**Finding a crystal with the wanted band gap among crystals of space group I-4**

We look for a crystal with a band gap of 3.9 eV, give or take 0.2 eV, among 13 crystals of space group I-4. The band gap is computed for one candidate after another, with r2SCAN in VASP. For each candidate, the volume per atom from earlier calculations is as follows.

| candidate | volume per atom (Å³) |
|---|---|
| Si4Ge5Sn | 22.54 |
| Li2GaInS4 | 21.33 |
| TiSnSe4 | 30.39 |
| Be2SiGeP4 | 17.06 |
| KLaZrHfO6 | 13.70 |
| HfSi5N8 | 10.43 |
| ZnSi2GeN4 | 11.24 |
| SnSiO4 | 17.88 |
| KLaZrTiO6 | 12.88 |
| SiSnPb2P4 | 25.02 |
| Zn4HgTe5 | 29.78 |
| AlNO4 | 10.87 |
| TlFeAg2S4 | 23.28 |

In earlier results for crystals of space group I-4, the ones whose volume per atom is larger mostly have a band gap that is smaller, so the volume per atom is a useful guide here.

1. The search begins with Si4Ge5Sn. Its band gap is 0.8 eV.
2. Too low a value calls for a smaller volume per atom. The candidate KLaZrTiO6, with 12.88 Å³, is calculated next and gives 3.1 eV.
3. Below the target. HfSi5N8 has a smaller volume per atom, 10.43 Å³, and gives 4.0 eV.

That matches the target of 3.9 eV, and the search ends after three runs.